Which biaxial strain in the (0001) plane brings the density of SrHfO3 (R-3) to 7.10 g/cm³, within 0.01 g/cm³? Calculations with PBEsol, done in VASP, settle this. Only the settings -1, 0, +1 and +2 % can be computed.

The search starts at -1 %. The result is 7.26 g/cm³. Result so far: too high. From physics, stretching a crystal usually lowers its density. The search therefore continues with 0 %, which gives 7.18 g/cm³. From the last two runs, a straight line puts the target at about +1.0 %. At +1 %, the closest setting, the run gives 7.10 g/cm³. This matches 7.10 g/cm³ within the tolerance. The search stops after three runs.